Setting the mean nearest-neighbour distance of C (diamond) by strain along [111] under uniaxial stress

Target: a mean nearest-neighbour distance of 1.5476 Å for C (diamond), within 0.0030 Å. Setting: strain along [111] under uniaxial stress. Method: PBE in SIESTA 5.4.2. Runs can be done only at -2.4, -1.2, 0, +1.2 and +2.4 %, and at no other settings.

First up is +2.4 %, giving 1.5599 Å. So far the result is too high, and stretching a crystal usually moves its atoms apart. That points to +1.2 %, and the run there gives 1.5582 Å. Since the last step helped but fell short, we continue to 0 %. The result is 1.5564 Å. Still not far enough, although the direction was right. At −2.4 %, the result is 1.5241 Å. Drawing a straight line through the last two results puts the target near −0.7 %. We run the nearest available setting, −1.2 %, and get 1.5399 Å. This one has no exact answer. −1.2 % and 0 % sit next to each other and their results enclose 1.5476 Å, but both are outside the tolerance. −1.2 % gives the closest value, 1.5399 Å. Drawing a straight line between the two results, the target would be reached at around −0.6 %.

The table below lists every run described above, in the order in which it was made.

```json
[
  {"strain (%)": 2.4, "mean nearest-neighbour distance (Å)": 1.5599},
  {"strain (%)": 1.2, "mean nearest-neighbour distance (Å)": 1.5582},
  {"strain (%)": 0, "mean nearest-neighbour distance (Å)": 1.5564},
  {"strain (%)": -2.4, "mean nearest-neighbour distance (Å)": 1.5241},
  {"strain (%)": -1.2, "mean nearest-neighbour distance (Å)": 1.5399}
]
```